The question is which of 9 crystals that contain indium has a band gap equal to 1.335 eV to within 0.070 eV. Candidates are calculated one after another with LDA, using SIESTA 5.4.2.

The mean nearest-neighbour distance of each candidate, known from earlier calculations, is listed below.

```
candidate,structure,mean nearest-neighbour distance (Å)
ScIn3N4,P-43m,2.1048
In2NiSn,Heusler,2.9665
In3As2P,C222,2.5759
In2IBr,Cm,3.0856
AlInSe3,R-3c,2.5415
VInO4,Cmmm,1.8928
GaInO3,R32,2.0194
In2S3,R-3c,2.5433
Sc2Al3In3N8,Cmm2,1.9869
```

Selection rule, valid for crystals that contain indium: a larger mean nearest-neighbour distance mostly indicates a smaller band gap, according to earlier results.

1. Run 1, In2NiSn: 0.000 eV.
2. The value is too low. ScIn3N4, with its smaller mean nearest-neighbour distance of 2.1048 Å, is calculated next and yields 1.324 eV.

The value lies within the tolerance around the target of 1.335 eV, so this crystal is the one sought.